There are 14 crystals that contain niobium to choose from. We want one with a maximum zone-centre phonon frequency without LO shift of 268 cm⁻¹, give or take 20 cm⁻¹. We calculate one candidate at a time with optB88-vdW in SIESTA. The table below gives the known mean atomic mass of every candidate.

```
candidate  structure  mean atomic mass (u)
TaNbN2         P-6m2                  75.5
TaNbAs2         Imm2                 105.9
NbMo       CsCl type                  94.4
NbSi2         I4/mmm                  49.7
KSrZrNbO6      F-43m                  40.7
NbSiC2        P6_3mc                  36.3
NbC        rock salt                  52.5
TaNbIr2       P4/mmm                 164.6
NbP          WC type                  61.9
NbSbF            R3m                  77.9
NbAlPb2O6      Fm-3m                  63.0
Sr2ScNbO6      Fm-3m                  40.9
YNbO4          P-4m2                  41.0
TaNbC2         P-6m2                  74.5
```

Earlier results for crystals that contain niobium show a trend. Those with a higher mean atomic mass mostly have a lower maximum zone-centre phonon frequency without LO shift. I used this to choose the next candidate.

Our first candidate is KSrZrNbO6, with a calculated maximum zone-centre phonon frequency without LO shift of 859 cm⁻¹. The result is above the target. The next candidate should have a higher mean atomic mass. We choose TaNbAs2, at 105.9 u. It gives 263 cm⁻¹. That matches the target of 268 cm⁻¹ within the tolerance. The search ends with this crystal.